Finding a crystal with a given Debye temperature among crystals of space group P2_1/c

We are looking for a Debye temperature of 241.95 K, within 10.00 K, among 12 crystals of space group P2_1/c. The Debye temperature is calculated for one crystal at a time, with PBEsol in VASP.

Earlier calculations give the volume per atom for each candidate, as listed here.

| candidate | volume per atom (Å³) |
|---|---|
| HfSe2 | 22.28 |
| Ca2ZrSnS6 | 21.65 |
| RbInBr4 | 34.19 |
| PdPtTe4 | 23.78 |
| BaLa2ZrO6 | 16.78 |
| HfS2 | 19.38 |
| CaMgO4 | 11.03 |
| CdP4 | 20.10 |
| ZrO2 | 11.65 |
| Ag2Te | 21.82 |
| PdPtAs4 | 17.86 |
| HfO2 | 11.28 |

For crystals of space group P2_1/c, earlier results show the volume per atom and the Debye temperature mostly moving in opposite directions, so a larger volume per atom suggests a lower Debye temperature. That guides our choice.

First up is ZrO2, with a result of 575.81 K. Since the result exceeds the target, the next candidate has a larger volume per atom. This is HfSe2 (22.28 Å³), which gives 240.05 K. This crystal fits the target, and the search is done.